Search log for Nb3VCN3 (Pmm2): which strain along [010] under uniaxial stress gives a density of 7.84 g/cm³, with a tolerance of 0.01 g/cm³? Each point is a PET-OMAD-S calculation in UPET. Available settings for the runs: -2, -1, 0, +1 and +2 %, and no others.

The search starts at −2 %, which gives 7.89 g/cm³.

Because stretching a crystal usually lowers its density, a value that is too high means stepping toward −1 %. Result: 7.85 g/cm³. This meets the tolerance. Search finished.